This search runs through 10 crystals of space group R-3m, one PBE+D3(BJ) calculation in SIESTA 5.4.2 at a time, until a maximum zone-centre phonon frequency without LO shift of 532 cm⁻¹, within 20 cm⁻¹, turns up. The following table collects the mean nearest-neighbour distance of each candidate, as known from earlier calculations.

```
candidate  mean nearest-neighbour distance (Å)
MgCl2                                     2.52
CaGa2As2                                  2.59
MgGeN2                                    2.10
ZnSnN2                                    2.25
CaPbF4                                    2.41
ZnSiN2                                    1.99
LiAgCl2                                   2.61
Sb2Te2Se                                  3.01
RbLaCl4                                   2.93
ZnGeN2                                    2.10
```

The search draws on a trend in earlier results for crystals of space group R-3m. Those with a larger mean nearest-neighbour distance mostly show a lower maximum zone-centre phonon frequency without LO shift.

For Sb2Te2Se, the first candidate, the calculation returns 187 cm⁻¹. Too low. We turn to CaPbF4, whose mean nearest-neighbour distance is smaller at 2.41 Å, and obtain 313 cm⁻¹. Since the value lies below the target, we choose ZnSiN2 for its smaller mean nearest-neighbour distance, 1.99 Å. Its result is 735 cm⁻¹. A straight line through the last two results puts the target at a mean nearest-neighbour distance of about 2.19 Å. Of the remaining candidates, ZnSnN2 comes nearest with 2.25 Å, and it gives 540 cm⁻¹. That matches the target of 532 cm⁻¹, and the search ends after four runs.